Calculations with PET-OMAD-S, run in UPET, are used here to find the biaxial strain in the (100) plane that brings the strain normal to the plane of Mg2CdO3 (C2/m) to −0.68 % within 0.10 %. The search is confined to -1.5, -0.75, +0.75 and +1.5 %, as these are the only settings at which runs can be made.

The search opens at +1.5 %, with a result of −1.22 %.

The result so far is too low, and physics points the way: a crystal that is stretched in a plane usually gets thinner across it. Moving accordingly to −0.75 % gives 0.67 %.

The last two points, joined by a straight line, suggest about +0.86 %. Taking the nearest setting, +0.75 %, the result is −0.62 %.

With that, the target of −0.68 % is met within the tolerance after three runs.